Calculations with PBE+D4 in CP2K 2026.2 determine which share of Se replaced by S brings the band gap of CdSe (zinc blende) to 0.55 eV, within 0.03 eV. For this search, runs are limited to 0, 25, 50, 75 and 100 %.

Run 1 is made at 50 %. Result: 0.74 eV. The value is too high. With a single run the direction is unknown, so a second run follows at 0 %, giving 0.55 eV. With this result inside the tolerance of the target, the search is complete.